### Searching crystals that contain chromium for a wanted effective electron mass

Among 13 crystals that contain chromium, the one with an effective electron mass of 0.803 mₑ is to be found, to within 0.100 mₑ. The candidates are calculated one at a time in VASP 6.6.1 with PBEsol.

Before the search is started, the known values of minimum direct gap for the candidates are listed, taken from earlier calculations.

```
candidate  structure  minimum direct gap (eV)
CrIn2O6        P-31m                    0.627
MgCr2O4     I4_1/amd                    1.373
CrW3O12           Cm                    1.182
LaCrS3          R-3c                    0.399
CrSi2         P6_422                    0.527
MnCrCdO4        C2/c                    0.606
Mg2CrMoO8       Amm2                    2.583
CaCrO4      I4_1/amd                    2.227
MgCrO4          Cmcm                    2.411
Sr2CrN3          P-1                    0.712
LiCr4BiO8      I-4m2                    1.227
SrCrO4      I4_1/amd                    2.383
CrCdO4      I4_1/amd                    2.080
```

Earlier results for crystals that contain chromium show that those with a larger minimum direct gap mostly have a larger effective electron mass. This is used to guide the choice of the next candidate.

The search is started with CrIn2O6. Its effective electron mass comes out as 1.270 mₑ. A smaller minimum direct gap should bring the value down, so LaCrS3 is chosen, with 0.399 eV. Its result is 0.625 mₑ. By a linear estimate through the last two points, a minimum direct gap of about 0.462 eV would be needed. Of the candidates not yet calculated, CrSi2 comes nearest, at 0.527 eV, and its result is 0.809 mₑ. Since the result is close enough to the target, 0.803 mₑ, this crystal is taken as the answer.